The aim was to find the pressure at which CoRh (R-3m) attained a density of 11.27 g/cm³ within 0.03 g/cm³. Calculations were performed with PBEsol in GPAW 26.7.0. Only the settings 0, 4, 8 and 12 GPa were available for the calculations.

At 0 GPa, the initial run resulted in 10.89 g/cm³. The value obtained so far was too low. Since pressure raises the density, the search moved to 8 GPa, which gave 11.26 g/cm³. The result was accordingly accepted as matching the target of 11.27 g/cm³, and the search was stopped.